Matching a wanted formation energy among crystals of space group P3m1 that contain nitrogen

Our task is to find, among 16 crystals of space group P3m1 that contain nitrogen, a crystal whose formation energy is -0.7946 eV/atom, within 0.0500 eV/atom. Each candidate is calculated in turn with PBEsol, using VASP.

Earlier calculations have already provided the volume per atom for all candidates. They are collected in the following table.

| candidate | volume per atom (Å³) |
|---|---|
| Ta2CN | 13.3 |
| VCrWN3 | 8.9 |
| LaSc2Ga3N6 | 11.3 |
| Al2GaPN2 | 13.6 |
| ScGa5N6 | 11.8 |
| Ga3In2BN6 | 11.8 |
| GaBPN | 11.7 |
| YAlB2N4 | 9.5 |
| AlIn3AsN3 | 16.6 |
| Y3Sc2InN6 | 13.0 |
| In8Sb3As4N | 28.8 |
| Al5GaN6 | 10.6 |
| CrW3MoN5 | 9.7 |
| TiNbWN3 | 9.9 |
| HfCrCN | 10.0 |
| Ga3AsPN | 17.9 |

Among crystals of space group P3m1 that contain nitrogen, a larger volume per atom has mostly gone together with a higher formation energy in earlier results, and this guides our choice. The first candidate is CrW3MoN5, and its formation energy comes out as -0.4250 eV/atom. Since we are above the target, we choose a crystal with a smaller volume per atom. VCrWN3, at 8.9 Å³, gives -0.8234 eV/atom. That is close enough to the target of -0.7946 eV/atom, so this crystal is our answer.